# On the biaxial strain in the (001) plane required for a prescribed volume per atom of Ba2TiTaO6 (P4/mmm)

Using VASP at the PBE+rVV10L level, we search for the biaxial strain in the (001) plane at which the volume per atom of Ba2TiTaO6 (P4/mmm) equals 13.37 Å³ within 0.03 Å³. In the present work, only the settings -3, -2, -1 and 0 % were accessible to calculation.

We begin at 0 %, which gives 13.55 Å³. The value obtained so far is too high. Since stretching a crystal usually gives it more volume, the next run used -2 %, which gave 13.20 Å³. A linear estimate based on the last two runs places the target near -1.0 %. The closest available setting is -1 %, which yields 13.37 Å³. At -1 %, the result of 13.37 Å³ satisfies the target of 13.37 Å³, concluding the search after three runs.